Among 10 single layers, we look for an in-plane Young's modulus of 44 N/m with a tolerance of 4 N/m. The in-plane Young's modulus of each candidate is calculated with SevenNet-l3i5 in SevenNet, one at a time. From earlier calculations, the mean nearest-neighbour distance of every candidate is already known:

```
candidate,mean nearest-neighbour distance (Å)
Bi2S3,2.7997
MgAl2S4,2.2742
HfTeSe,2.7547
Al2BN3,1.5773
NbSe2,2.6226
TiTe2,2.7803
HfO2,2.1109
NbSbC2,2.1070
ZrHfBr2N2,2.4006
WTe2,2.7423
```

To decide which candidate to try, we use what is known about single layers. Earlier results show that those with a larger mean nearest-neighbour distance mostly have a lower in-plane Young's modulus.

Starting with Al2BN3, we obtain 151 N/m. The result is above the target. The next choice is a crystal with a larger mean nearest-neighbour distance: NbSe2, at 2.6226 Å. It gives 52 N/m. Linear estimate from the last two results: mean nearest-neighbour distance about 2.7071 Å. The nearest remaining candidate, WTe2 at 2.7423 Å, gives 42 N/m. The value is within the tolerance. This crystal is therefore the one sought, and the search ends after three runs.